### A wanted change in volume per atom among point defects in crystals that contain phosphorus

Here, 10 point defects in crystals that contain phosphorus are candidates. One of them should have a change in volume per atom of −3.0 %, within 0.2 %. The candidates are calculated one by one with r2SCAN+rVV10, using the unnamed plane-wave code. Earlier calculations give the following values of distance to the site's neighbours for the candidates.

| candidate | crystal structure | defect | mean distance to neighbours (Å) |
|---|---|---|---|
| In5As2P2N | R3m | 12.5% Se | 2.704 |
| CaP | P-62m | Te-doped, cell of 36 atoms | 2.738 |
| ZrP2S6 | P4_2/m | C-doped, cell of 36 atoms | 1.826 |
| Cr2WP3 | P-6m2 | Nb-doped, cell of 24 atoms | 2.432 |
| ZnP2 | Pna2_1 | As-doped, cell of 24 atoms | 2.369 |
| TaNb3PN3 | Pm | O-doped, cell of 32 atoms | 2.352 |
| Ga2In5As5P2 | R3m | Pb-doped, cell of 56 atoms | 2.685 |
| AlGa5P3N3 | P3m1 | C-doped, cell of 36 atoms | 2.044 |
| ZnSnP2 | I-42d | Cr-doped, cell of 32 atoms | 2.315 |
| Ga2In6As7P | Pm | Mg-doped, cell of 32 atoms | 2.575 |

For point defects in crystals that contain phosphorus, earlier results indicate that distance to the site's neighbours and change in volume per atom mostly rise together. The candidates are chosen with this in mind.

1. The search begins with Pb-doped Ga2In5As5P2. It gives 0.9 %.
2. Too high a value is found. Next comes C-doped AlGa5P3N3, whose distance to the site's neighbours is smaller, at 2.044 Å. The result is −0.2 %.
3. This is too high. So a crystal with a smaller distance to the site's neighbours is taken next: C-doped ZrP2S6, with 1.826 Å. It gives −3.1 %.

This crystal meets the requirement. The search is finished after three runs.